To find, among 11 crystals of space group Amm2, the one with a density of 6.9 g/cm³, within 0.3 g/cm³, I calculated the candidates one by one using PET-OMat-S in UPET. Below is a table of the candidates with their mean atomic mass, known in advance.

```json
[
  {"candidate": "TiMoH", "mean atomic mass (u)": 48.3},
  {"candidate": "Ca2CuGe", "mean atomic mass (u)": 54.1},
  {"candidate": "KHf2FeO6", "mean atomic mass (u)": 54.8},
  {"candidate": "V2WCN2", "mean atomic mass (u)": 54.3},
  {"candidate": "SiPN3", "mean atomic mass (u)": 20.2},
  {"candidate": "TaNb2WP4", "mean atomic mass (u)": 84.3},
  {"candidate": "Mg14ZnGa", "mean atomic mass (u)": 29.7},
  {"candidate": "Hf3SiO8", "mean atomic mass (u)": 57.6},
  {"candidate": "LiMg14Ti", "mean atomic mass (u)": 24.7},
  {"candidate": "Fe3CoNi2P3", "mean atomic mass (u)": 48.5},
  {"candidate": "ScInN2", "mean atomic mass (u)": 46.9}
]
```

Among crystals of space group Amm2, a higher mean atomic mass has mostly gone with a higher density in earlier results, which helped decide which candidate to try.

To begin with I took Fe3CoNi2P3, which gave 7.3 g/cm³. Being too high, the result pointed to a crystal with a lower mean atomic mass. That was ScInN2, at 46.9 u, with a result of 6.3 g/cm³. Since the result was below the target, I moved to TiMoH, with a higher mean atomic mass of 48.3 u, and got 6.8 g/cm³. That matches 6.9 g/cm³, so this crystal is the one the search was after.